Finding a target density among crystals of the CdI2 type

I am searching 8 crystals of the CdI2 type for a density of 6.6 g/cm³, within 0.2 g/cm³, calculating one candidate at a time with PBE+D3(BJ) in GPAW. The table below gives the mean atomic mass of each candidate, which I already had.

| candidate | mean atomic mass (u) |
|---|---|
| HfTe2 | 145 |
| TiS2 | 37 |
| TaSe2 | 113 |
| ZrSe2 | 83 |
| SnS2 | 61 |
| PtS2 | 86 |
| TaS2 | 82 |
| HfS2 | 81 |

For crystals of the CdI2 type, earlier results suggest that when the mean atomic mass is higher, the density is mostly higher as well. That guides my next pick.

For TaS2, the first candidate, the result is 7.3 g/cm³.

That is too high, so next is a crystal with a lower mean atomic mass: SnS2, at 61 u. It gives 4.5 g/cm³.

The last two results point, along a straight line, to a mean atomic mass near 77 u. I ran HfS2, whose mean atomic mass is 81 u, and got 6.2 g/cm³.

The search turns up nothing further. What I have so far, together with the rule behind the search, places the wanted mean atomic mass between 81 u and 82 u. I have no untried candidate in that range. My closest result remains 6.2 g/cm³, for HfS2.